This section determines the biaxial strain in the (0001) plane at which WMo3C4 (P6_3/mmc) has an in-plane stress of 7.5 GPa, to within 2.0 GPa, using PBEsol calculations in VASP. Only a fixed set of settings could be run, namely -2.4, -1.2, +1.2 and +2.4 %.

A first run at −2.4 % resulted in −18.9 GPa. It is known that more stretching needs more tensile stress. Because the current value was too low, this pointed to −1.2 % as the next setting, and the run there gave −8.9 GPa. From a straight line through the previous two runs, I estimated about +0.8 %. The nearest setting available was +1.2 %, where the value came out as 7.9 GPa. This is within the tolerance, so the search ended there after three runs.